Which of these 14 crystals of space group Cm comes to a minimum direct gap of 0.46 eV within 0.10 eV? Candidates are taken one at a time, with PBEsol calculations in VASP 6.6.1.

Earlier calculations give the following values of formation energy for the candidates.

\begin{tabular}{lr}
\hline
candidate & formation energy (eV/atom) \\
\hline
Zn3CdS4 & -0.74 \\
AlGa2InAsP3 & -0.36 \\
Zn5PbSe4S2 & -0.59 \\
Si2Ge2Sn & 0.07 \\
ScAl2Ga2InN6 & -0.94 \\
Y2HfSiO7 & -3.45 \\
B6Sb5As & 0.32 \\
Al2GaN3 & -1.22 \\
ZnCd5SeS5 & -0.63 \\
Mn2CuSbSe4 & -0.19 \\
Y2In3BN6 & -0.50 \\
YSc2AlO6 & -3.38 \\
ScGa2BN4 & -0.74 \\
Sn4Se5S3 & -0.37 \\
\hline
\end{tabular}

As a guide: in earlier results for crystals of space group Cm, a higher formation energy usually came with a smaller minimum direct gap.

Starting with ZnCd5SeS5: 0.99 eV. Too high. Moving to a higher formation energy, we try Mn2CuSbSe4 (−0.19 eV/atom), which gives 0.47 eV. That matches the target of 0.46 eV. Search closed after two runs.